### Selecting a crystal from crystals that contain neodymium by its elastic constant C12

Among 12 crystals that contain neodymium, I look for one whose elastic constant C12 is 124 GPa within 5 GPa. Each candidate gets its own MACE-MPA-0 calculation in MACE 0.3.16.

The table gives the mean nearest-neighbour distance of each candidate, taken from earlier calculations.

| candidate | structure | mean nearest-neighbour distance (Å) |
|---|---|---|
| NdFeAuSi3 | P-6m2 | 2.556 |
| NdYO3 | P3m1 | 2.333 |
| NdS | rock salt | 2.877 |
| NdSe | rock salt | 2.989 |
| LaNd | R-3m | 3.712 |
| NdNiAuSi3 | P-6m2 | 2.579 |
| NdAuPb | P6_3mc | 2.976 |
| Nd2TiAlO6 | P4/mmm | 2.061 |
| LiNdSO | P4/nmm | 2.379 |
| CaNdMg4 | F-43m | 3.265 |
| PaBa2NdO6 | Fm-3m | 2.399 |
| NaNdTa2O6 | Fm-3m | 2.174 |

For crystals that contain neodymium, earlier results link a larger mean nearest-neighbour distance to a lower value of elastic constant C12 in most cases. I pick candidates with this in mind.

I start with LiNdSO, which gives 40 GPa. Too low, so I move to a smaller mean nearest-neighbour distance and pick Nd2TiAlO6 (2.061 Å). The result is 123 GPa. This is the crystal I was looking for, so the search ends here.